**Finding the biaxial strain in the (001) plane that gives KF (rock salt) a target density**

This section finds the biaxial strain in the (001) plane that gives KF (rock salt) a density of 2.52 g/cm³. The tolerance is 0.01 g/cm³. PBEsol calculations in VASP 6.6.1 are used. Only the settings -1.5, 0, +1.5 and +3 % can be used.

We start at 0 %. The result is 2.58 g/cm³. The current result is too high. It is known that stretching a crystal usually lowers its density. This points to +3 %, which gives 2.46 g/cm³. A straight line through the last two runs reaches the target at about +1.5 %. The nearest available setting is +1.5 %. It gives 2.52 g/cm³. This lies within the tolerance. The search stops here, after three runs.